## Determination of the pressure that sets the change in volume per atom of B2PN (P-6m2)

Calculations with PBE+D3(BJ) in VASP determine which pressure brings the change in volume per atom of B2PN (P-6m2) to −4.141 %, within 0.400 %. The settings at which a run can be performed are 1.5, 3, 4.5 and 6 GPa, and no intermediate values are available.

Run 1 is made at 6 GPa. Result: −11.741 %. The first run used the outermost setting and gave a value that is too low. Only settings on one side remain, so the next run uses 4.5 GPa. It gives −9.754 %. A straight line through the two latest results gives about 0.3 GPa. The nearest setting that can be used is 1.5 GPa. It gives −4.346 %. The result matches −4.141 % within the tolerance. The search ends here.